We run VASP 6.6.1 with PBEsol at several values of the biaxial strain in the (0001) plane until the minimum direct gap of GaInO3 (R-3) lies within 0.02 eV of 1.85 eV. Runs are possible only at -2.4, -1.2, 0, +1.2 and +2.4 %, and the search therefore stays within this set.

We start at −1.2 % and obtain 1.90 eV.

This is too high, and one run does not show which way to go, so we make a second run at 0 %. It gives 1.85 eV.

This is close enough to the target of 1.85 eV, and the protocol ends after two runs.